Using HSEsol in VASP 6.6.1, the minimum direct gap was computed candidate by candidate to find, among 11 crystals of four elements, one at 3.323 eV within 0.200 eV. The crystal structures had been relaxed with LDA before these calculations. The mean atomic mass, already known for every candidate, is listed in the following table.

```json
[
  {"candidate": "ScTaSi2O8", "structure": "I-4m2", "mean atomic mass (u)": 34.17},
  {"candidate": "Sr2TiSnO6", "structure": "P4/mmm", "mean atomic mass (u)": 43.78},
  {"candidate": "Sc2ZnSe2S2", "structure": "Cmm2", "mean atomic mass (u)": 53.91},
  {"candidate": "HgPbTeS", "structure": "R3m", "mean atomic mass (u)": 141.86},
  {"candidate": "Hf2SiGeO8", "structure": "I-4", "mean atomic mass (u)": 48.81},
  {"candidate": "Ca2TiSnO6", "structure": "P4/mmm", "mean atomic mass (u)": 34.27},
  {"candidate": "RbNaPb2Br6", "structure": "P4/mmm", "mean atomic mass (u)": 100.23},
  {"candidate": "Cd4HgSeS4", "structure": "I-4m2", "mean atomic mass (u)": 85.74},
  {"candidate": "Ba2TiSnO6", "structure": "P4/mmm", "mean atomic mass (u)": 53.72},
  {"candidate": "Mg6Te2SeS3", "structure": "P3m1", "mean atomic mass (u)": 48.02},
  {"candidate": "Ba2TaAsO6", "structure": "Fm-3m", "mean atomic mass (u)": 62.65}
]
```

Among crystals of four elements, a higher mean atomic mass had mostly gone with a smaller minimum direct gap in earlier results, and this was used to select the next candidate.

1. The first candidate was ScTaSi2O8, with a calculated minimum direct gap of 5.732 eV.
2. This result was too high, so a crystal with a higher mean atomic mass was taken next: Cd4HgSeS4, with 85.74 u, gave 1.603 eV.
3. From a straight line through the two latest results, the target was expected near a mean atomic mass of 64.26 u. We therefore calculated Ba2TaAsO6, with 62.65 u, and obtained 3.244 eV.

This crystal was accordingly the one sought, and no further candidates were examined after three runs.